**Which number of layers gives GeC (P6_3/mmc) the right minimum direct gap**

At which number of layers does GeC (P6_3/mmc) reach a minimum direct gap of 0.958 eV, within 0.080 eV? We answer that by running rSCAN calculations in GPAW. The geometries come from an earlier relaxation with rev-vdW-DF2. Keep in mind that the choices are 1, 2, 3 and 5 layers. We can't do a run at any other setting.

Starting at 2 layers, we get 1.369 eV.

The value is above the target, but one run doesn't tell us which way to move. At 3 layers we get 1.004 eV. So we're within the tolerance, and that ends the search.